We want to find the strain along [0001] under uniaxial stress at which Ta3Nb5N8 (P3m1) has a volume per atom of 10.694 Å³, within 0.005 Å³. To find it, we use calculations with PET-OMAD-S, carried out in UPET. Calculations are available only at the following settings: 0, +0.5, +1 and +1.5 %.

A first run at 0 % yields 10.659 Å³. The value so far is too low. Since stretching a crystal usually gives it more volume, the next setting should lie on the side this indicates, so we try +0.5 %. It gives 10.692 Å³. This is within the tolerance of the target, so the search ends here.